Identification among crystals of space group Cmmm of a crystal with a given density of states near the Fermi level

From a set of 13 crystals of space group Cmmm, a crystal with a density of states near the Fermi level of 0.727 states/eV per atom (tolerance 0.030 states/eV per atom) is sought. The calculations are carried out with r2SCAN+rVV10 in the unnamed code, for one candidate at a time. The table below shows the mean nearest-neighbour distance of each candidate, as obtained in earlier calculations.

| candidate | mean nearest-neighbour distance (Å) |
|---|---|
| In3Ni2Ag | 2.644 |
| V4C3O | 2.025 |
| Ba3Co | 2.981 |
| In3Ni2Au | 2.649 |
| In3CoNi2 | 2.573 |
| TaMo | 2.742 |
| Zr4C3O | 2.313 |
| In3Ni2Cu | 2.604 |
| Hf4C3O | 2.276 |
| TaRe | 2.725 |
| BaNi3O4 | 1.967 |
| Ti4C3O | 2.129 |
| TiW2 | 2.684 |

Earlier results for crystals of space group Cmmm show that those with a larger mean nearest-neighbour distance mostly have a higher density of states near the Fermi level. This trend guides the choice of the next candidate. The first candidate is In3Ni2Cu, whose density of states near the Fermi level comes out as 0.417 states/eV per atom. This lies below the target. With its larger mean nearest-neighbour distance of 2.981 Å, Ba3Co is calculated next and gives 0.929 states/eV per atom. A linear estimate from the two most recent results places the target near a mean nearest-neighbour distance of 2.832 Å. The closest remaining candidate is TaMo (2.742 Å), which yields 0.687 states/eV per atom. After three runs, the search is closed without a result. The rule used to select candidates, taken together with the values already computed, places the required mean nearest-neighbour distance between 2.742 Å and 2.981 Å. No untried candidate lies in this range. Of the crystals examined, TaMo came nearest, with 0.687 states/eV per atom.